Question: at what biaxial strain in the (001) plane is the volume per atom of Al2GaIn2Sb5 (Cm) equal to 30.5 Å³, within 0.1 Å³? Method: r2SCAN calculations with VASP. Only the settings -4.5, -3, -1.5 and 0 % are available for runs.

At -4.5 %, the first result is 29.9 Å³. The current value is too low. Since stretching a crystal usually gives it more volume, we choose -3 %, and the result is 30.4 Å³. That is close enough to the target of 30.5 Å³, and we are done after two runs.